At what biaxial strain in the (001) plane does Ge (diamond) reach a volume per atom of 23.13 Å³, to within 0.02 Å³? To find out, we run PBEsol calculations in GPAW 26.7.0 at several settings. The set of settings that can be run is fixed to 0, +0.5, +1 and +1.5 %.

We start at 0 % and get 23.00 Å³. Running +0.5 % next gives 23.14 Å³. This setting was chosen because the value was too low and stretching a crystal usually gives it more volume. This meets the target within the tolerance. The search took two runs in total.